To identify a crystal with a shear modulus of 24.5 GPa (tolerance 1.0 GPa) among 9 crystals of two elements, candidates were calculated sequentially with BLYP+D3(BJ) in SIESTA. Values of mean nearest-neighbour distance for each candidate, from earlier calculations, are listed below.

```
candidate     structure  mean nearest-neighbour distance (Å)
HgTe             P3_221                                2.800
ZnTe             P6_222                                2.668
Sr2Si      antifluorite                                3.259
Mg3As2            P-3m1                                2.631
Mg2Si      antifluorite                                2.705
Mg3Bi2            P-3m1                                2.926
MgTe          rock salt                                2.934
Mg3Sb2            P-3m1                                2.843
Ba2Si      antifluorite                                3.440
```

In earlier results for crystals of two elements, mean nearest-neighbour distance and shear modulus mostly change in opposite directions. Candidates are chosen accordingly. The first candidate is ZnTe. Its shear modulus comes out as 32.5 GPa. The result exceeds the target. The next candidate has a larger mean nearest-neighbour distance: Mg3Sb2 (2.843 Å), which gives 23.5 GPa. The result matches the target, which identifies this crystal as the one sought and ends the search.